Problem: determine the biaxial strain in the (11-20) plane that gives AlGa2As2P (P3m1) a volume per atom of 21.88 Å³ ± 0.05 Å³. Method: LDA, as run in CP2K 2026.2. Only the settings -1.5, -0.75, 0, +0.75 and +1.5 % can be computed.

The search starts at 0 %. The result there is 21.43 Å³. The current value is too low, and stretching a crystal usually gives it more volume. Accordingly, +0.75 % is chosen next. It gives 21.67 Å³. A linear estimate gives about +1.41 %. The next run uses the nearest available setting, +1.5 %, and yields 21.91 Å³. The target is reached within the tolerance after three runs, and the search ends here.